The task was to find which of 14 crystals of three elements has a maximum zone-centre phonon frequency without LO shift of 381 cm⁻¹, within 20 cm⁻¹. The maximum zone-centre phonon frequency without LO shift was calculated for one candidate at a time with PBE in the unnamed code. The table below gives the known mean atomic mass for every candidate.

| candidate | mean atomic mass (u) |
|---|---|
| NiPdGe2 (Pmn2_1) | 78 |
| AlInO3 (R3m) | 38 |
| Tl5BiSb4 (I-4m2) | 172 |
| CeSeO (half-Heusler) | 78 |
| AgBiO2 (C2/c) | 87 |
| Hg5Te3Se2 (R3m) | 154 |
| Al2MoO6 (P4_2/mnm) | 27 |
| ZnWO3 (C2/m) | 59 |
| ScPS4 (I-4) | 34 |
| HfNiO3 (R-3) | 57 |
| Cs2ZrCl6 (Fm-3m) | 63 |
| HfTi3O8 (C2/m) | 38 |
| WSiC2 (P6_3mc) | 59 |
| TaAlCo2 (P4/mmm) | 81 |

The choice was guided by earlier results for crystals of three elements, among which a higher mean atomic mass mostly went with a lower maximum zone-centre phonon frequency without LO shift.

Al2MoO6 was calculated first. Its maximum zone-centre phonon frequency without LO shift came out at 829 cm⁻¹. Too high. The next candidate, AgBiO2, had a higher mean atomic mass (87 u) and gave 373 cm⁻¹. This crystal fulfilled the target, 381 cm⁻¹, and the search ended after two runs.